### Searching crystals of four elements for a set maximum zone-centre phonon frequency without LO shift

The task was to find, among 8 crystals of four elements, one whose maximum zone-centre phonon frequency without LO shift was 812 cm⁻¹ within 9 cm⁻¹. Candidates were calculated one at a time with r2SCAN+rVV10 in the unnamed plane-wave code. For guidance, the mean atomic mass was already available for every candidate, as listed.

```json
[
  {"candidate": "HfGeSn2O8", "structure": "Pm", "mean atomic mass (u)": 51.38},
  {"candidate": "Sr2TiSnO6", "structure": "I4/m", "mean atomic mass (u)": 43.78},
  {"candidate": "YGaInN3", "structure": "P3m1", "mean atomic mass (u)": 52.58},
  {"candidate": "PbAs2Te2Se2", "structure": "R-3m", "mean atomic mass (u)": 110.03},
  {"candidate": "YAlBN3", "structure": "P3m1", "mean atomic mass (u)": 28.12},
  {"candidate": "La2ZrPbO6", "structure": "R-3", "mean atomic mass (u)": 67.22},
  {"candidate": "TaInGe2O6", "structure": "P4/mmm", "mean atomic mass (u)": 53.70},
  {"candidate": "Ba3HfTi2O9", "structure": "P4mm", "mean atomic mass (u)": 55.35}
]
```

Earlier results for crystals of four elements showed that those with a higher mean atomic mass mostly had a lower maximum zone-centre phonon frequency without LO shift, and this guided the choice.

The search began with YAlBN3, at 1067 cm⁻¹.

Since the result was too high, we chose YGaInN3, with a higher mean atomic mass of 52.58 u. It gave 612 cm⁻¹.

The linear estimate pointed to a mean atomic mass of about 41.83 u. Among the remaining candidates, Sr2TiSnO6 was nearest with 43.78 u, and it gave 815 cm⁻¹.

This was the crystal being looked for, and the search ended there.